The search covers 9 crystals that contain magnesium. Mean nearest-neighbour distance is calculated successively with TPSS in VASP 6.6.1 until a value within 0.04 Å of 2.09 Å is found.

Mean atomic mass is already known for each candidate:

| candidate | structure | mean atomic mass (u) |
|---|---|---|
| MgHg2AsP | P3m1 | 106.3 |
| Cs2Mg2SbP | P4mm | 77.9 |
| Mg3CdSe2S2 | Pm | 50.9 |
| CaMg2Bi2 | P-3m1 | 101.3 |
| MgSiSb2 | Pna2_1 | 74.0 |
| MgO | P6_3/mmc | 20.2 |
| MgPb3 | Cu3Au type | 161.5 |
| Mg2SeS | P3m1 | 39.9 |
| Mg4ZrN4 | P-43m | 27.2 |

Among crystals that contain magnesium, a higher mean atomic mass has mostly gone with a larger mean nearest-neighbour distance in earlier results, and the search uses this. Candidate 1: MgSiSb2, result 2.65 Å. Too high. Next candidate with a lower mean atomic mass: MgO (20.2 u), result 2.02 Å. Fitting a straight line to the last two points gives a mean atomic mass of about 26.2 u. Mg4ZrN4, at 27.2 u, is the nearest match left. It yields 2.11 Å. Search complete: this crystal meets 2.09 Å.